# Search for the pressure that gives TaNb3N4 (R-3m) a target mean nearest-neighbour distance

Sought: the pressure at which the mean nearest-neighbour distance of TaNb3N4 (R-3m) reaches 2.1838 Å, within 0.0005 Å. This is answered by calculations with r2SCAN in the unnamed plane-wave code. The available settings are limited to 0, 1.5, 3 and 4.5 GPa.

The first run is made at 0 GPa. Result: 2.1929 Å. So far the result is too high. It is known that pressure usually brings the atoms closer together. The next setting was therefore 1.5 GPa, which gave 2.1898 Å.

A straight line through the last two runs reaches the target at about 4.4 GPa. The nearest available setting, 4.5 GPa, gives 2.1837 Å. The target of 2.1838 Å is met within the tolerance. The search is complete after three runs.